### Finding the biaxial strain in the (0001) plane that gives AlAs (wurtzite) the wanted strain normal to the plane

For AlAs (wurtzite), the task is to tune the biaxial strain in the (0001) plane until the strain normal to the plane is 1.20 % to within 0.20 %. The calculations were done with LDA in VASP 6.6.1. We can only run at -3, -1.5, +1.5 and +3 %, which means the closest match among those is the best we can report.

The first run, at −1.5 %, gives 0.77 %. The value so far is too low. Since a crystal that is stretched in a plane usually gets thinner across it, the next setting to try is −3 %, which gave 1.58 %. That's where the search stops, with no setting inside the tolerance. The target, 1.20 %, lies between what −3 % and −1.5 % give, and those two are neighbours. −3 % is the closer of the pair at 1.58 %, and linear interpolation puts the crossing near −2.3 %.